### Search over biaxial strain in the (110) plane for a target minimum direct gap of GaP (zinc blende)

The question addressed is at which biaxial strain in the (110) plane the minimum direct gap of GaP (zinc blende) reaches 2.35 eV, within 0.01 eV. This is answered by r2SCAN calculations in VASP. Calculations can be carried out only at the following settings: -0.5, 0, +0.5 and +1 %.

A first run was made at -0.5 %, giving 2.39 eV. The first run used an extreme setting and gave too high a value. The search can therefore proceed in one direction only, and +0.5 % is selected next. The result is 2.25 eV. A linear estimate from the last two runs places the target near -0.21 %. The closest available setting is 0 %, where 2.35 eV was obtained. As the target is reached within the tolerance, the search is stopped. Three runs were made in all.